**Films that contain chlorine screened by ionisation energy**

The aim was to find which of 10 films that contain chlorine had an ionisation energy of 7.252 eV, within 0.080 eV. The ionisation energy was calculated with PBEsol in GPAW 26.7.0, one candidate at a time. The band gap of each candidate was known from earlier calculations and is listed in the table below.

| candidate | crystal structure | film | band gap (eV) |
|---|---|---|---|
| LiAgCl2(001) | – | 11 Å, Li at the surface | 1.9 |
| BaCSNCl(010) | P2_1/m | 11.4 Å | 3.9 |
| GeSnPCl(11-20) | R3m | 7.8 Å | 0.4 |
| Rb2TiCl6(111) | Fm-3m | 22.8 Å | 2.1 |
| Na2AgCl3(001) | – | 8 Å, Na at the surface | 1.9 |
| Rb2PdCl6(111) | Fm-3m | 17.1 Å | 1.3 |
| Sr2CN2Cl2(010) | C2/m | 10.6 Å | 3.2 |
| Na3Li3I2Cl4(110) | P2/m | 10.4 Å | 3.3 |
| Bi4PClO4(010) | C2/m | 7.7 Å | 1.0 |
| SrCl2(111) | fluorite | 8.0 Å | 5.3 |

Earlier results for films that contain chlorine had shown that those with a larger band gap mostly had a higher ionisation energy. This guided the choice of candidates.

1. Calculation began with LiAgCl2(001), whose ionisation energy came out at 5.210 eV.
2. Since the value was below the target, the search moved to a larger band gap with SrCl2(111), at 5.3 eV, which gave 7.231 eV.

With this result, the crystal that had been sought was found after two runs.